**Finding the biaxial strain in the (111) plane at which ZrPtGe (half-Heusler) has a desired longitudinal speed of sound**

Using Quantum ESPRESSO with PBEsol, we searched for the biaxial strain in the (111) plane that brought the longitudinal speed of sound of ZrPtGe (half-Heusler) to 4.695 km/s, within a tolerance of 0.020 km/s. Only the settings -2, -1, 0, +1 and +2 % were available for the calculations.

The first run, at 0 %, gave 4.878 km/s. The result exceeded the target. Since one run could not indicate the direction, a further run followed at -1 %, which gave 4.950 km/s. A linear estimate from the last two runs placed the target near +2.5 %. The run at +2 %, the closest available setting, yielded 4.708 km/s. The target of 4.695 km/s was thus met within the tolerance, and no further runs were made.

Each run reported above appears in the table below, listed in the order in which it was made.

```
strain (%)  longitudinal speed of sound (km/s)
0                                        4.878
-1                                       4.950
2                                        4.708
```